For ZrHf2Cr2N5 (R3m), the biaxial strain in the (0001) plane is varied until the volume per atom comes within 0.009 Å³ of 10.714 Å³. All runs use MACE-MPA-0 in MACE. No setting other than 0, +0.5, +1 and +1.5 % is open for a run.

At 0 %, the first result is 10.596 Å³. So far the result is too low. Since stretching a crystal usually gives it more volume, the search moves to +0.5 %. The value there is 10.655 Å³.

The last two points, joined by a straight line, meet the target at about +1.00 %. The closest setting on offer is +1 %. There the value is 10.716 Å³. The search ends here, after three runs. The result is within the tolerance.

The following table collects the runs discussed above, from first to last.

| strain (%) | volume per atom (Å³) |
|---|---|
| 0 | 10.596 |
| 0.5 | 10.655 |
| 1 | 10.716 |